The question is which of 8 crystals of four elements has a density of states near the Fermi level of 0.70 states/eV per atom, within 0.03 states/eV per atom. The density of states near the Fermi level is calculated with LDA+U in GPAW 26.7.0, one candidate after the other. Before these calculations, all structures had been relaxed with r2SCAN+rVV10.

The mean atomic mass is already known for each candidate:

| candidate | structure | mean atomic mass (u) |
|---|---|---|
| VMoP2F2 | P-6m2 | 41 |
| VMoP2Cl2 | P-6m2 | 47 |
| Ga2TeI2O | Pmm2 | 89 |
| Cr2TeI2O | Pmm2 | 84 |
| V2TeI2O | P4mm | 83 |
| VMoP2I2 | P-6m2 | 77 |
| CdCuPb2O4 | P4mm | 82 |
| VMoP2Br2 | P-6m2 | 61 |

In earlier results for crystals of four elements, the mean atomic mass and the density of states near the Fermi level mostly move in opposite directions. A higher mean atomic mass points to a lower density of states near the Fermi level. This guides the search.

The first candidate is CdCuPb2O4. Its density of states near the Fermi level comes out as 0.27 states/eV per atom. The result is below the target. Next is VMoP2Br2, whose mean atomic mass is lower, at 61 u. It gives 1.34 states/eV per atom. Linear estimate: a mean atomic mass of about 74 u. Nearest remaining candidate: VMoP2I2 (77 u). Result: 0.71 states/eV per atom. This crystal meets the target of 0.70 states/eV per atom. The search ends here.